The target is a band gap of 1.461 eV for ZrHfS4 (single layer), within 0.020 eV, and the setting to be found is the biaxial strain in its plane. All runs use WC in FLEUR MaX-R8.1. The crystal structures had been relaxed with r2SCAN before these calculations were run. Calculations can be run only at the following settings: 0, +1.5, +3 and +6 %.

We start at 0 %, which gives 1.170 eV.

The starting setting sat at the edge of what is available, and the value it produced is too low. That leaves only settings on one side. Running +3 % next gives 1.469 eV. This is within the tolerance, so the search ends here after two runs.